We search 12 crystals of four elements for a Debye temperature of 489.3 K, within 10.0 K, calculating one candidate after another with PET-MAD-S 1.6 as implemented in UPET. We already know the mean atomic mass of each candidate, collected in the table below.

| candidate | structure | mean atomic mass (u) |
|---|---|---|
| AlGa3TlP5 | R3m | 60 |
| Ga3In2SbAs4 | R3m | 86 |
| La3GaIn2Pt3 | Amm2 | 145 |
| ZnSnAsP | I2_12_12_1 | 72 |
| In4BiSbP2 | Pm | 106 |
| AlInSbN | P3m1 | 69 |
| Ta2NbWO8 | P2/m | 64 |
| Ba2Ag2BiSb | P-6m2 | 137 |
| Cd6TeSe4S | Cm | 96 |
| Cd2HgTe2S | P3m1 | 119 |
| Sc3AlInN5 | Cm | 35 |
| Mg2GeSnAs4 | I-4 | 67 |

The choice is guided by earlier results for crystals of four elements: those whose mean atomic mass is higher mostly have a Debye temperature that is lower. We begin with La3GaIn2Pt3, whose Debye temperature comes out as 215.5 K. That is too low, so we turn to a crystal with a lower mean atomic mass: Cd6TeSe4S, whose mean atomic mass is 96 u. It gives 171.2 K. Contrary to expectation, Cd6TeSe4S takes us further from the target. The mean atomic mass is evidently not the whole story, and the search continues. With the result below the target, we try Sc3AlInN5, whose mean atomic mass of 35 u is lower. Its result is 765.7 K. A linear estimate through the two most recent results gives a mean atomic mass of about 63 u. Of the candidates still available, Ta2NbWO8 lies nearest at 64 u, and its result is 492.4 K. This crystal fits the target of 489.3 K, which ends the search.